We sought the strain along [001] under uniaxial stress at which the volume per atom of Sr2NbAlO6 (P4/mmm) reaches 11.988 Å³ within 0.010 Å³, using PBEsol calculations in VASP. Calculations are available only at the following settings: -2, -1, 0, +1 and +2 %.

The search started at −1 % with a result of 11.884 Å³. Because stretching a crystal usually gives it more volume, a value that is too low indicates on which side the target lies. The next run was therefore made at 0 % and yielded 11.951 Å³. A linear estimate from the last two results places the target near +0.6 %. At the closest available setting, +1 %, we obtain 12.018 Å³. Neither 0 % nor +1 %, although adjacent and bracketing the target of 11.988 Å³, yields a result within the tolerance. The closest is obtained with +1 %, at 12.018 Å³. A linear estimate between the two results gives about +0.6 % for the point at which the target would be met.